This search looks for a crystal with a minimum direct gap of 0.998 eV, within 0.030 eV, among 11 crystals that contain mercury. Each candidate in turn gets a PBE calculation in CP2K 2026.2. A relaxation with PBEsol precedes these calculations and supplies the crystal structures. The table below lists the known mean atomic mass for every candidate.

```
candidate    structure  mean atomic mass (u)
HgSe            P3_121                   140
BaHg2Si2Se7         Pc                    96
Hg3Pb2S5         I-4m2                   118
Zn5HgS6           P3m1                    60
K4HgP2            R-3m                    60
ZnCdHgS3          P3m1                    79
Zn3CdHgS5          R3m                    67
Ta2Hg2O7         Fd-3m                    80
Mg3CdHgSe4S         Pm                    73
Cd5HgSe6            Cm                   103
MgHg2Te3         I-4m2                   135
```

For crystals that contain mercury, earlier results indicate that the mean atomic mass and the minimum direct gap mostly move in opposite directions. The search therefore picks candidates by their mean atomic mass.

First, we calculate Cd5HgSe6 and obtain 0.357 eV. To bring the result up toward the target, we choose a lower mean atomic mass: Zn5HgS6 with 60 u, giving 1.000 eV. The search therefore ends with this crystal as the one sought.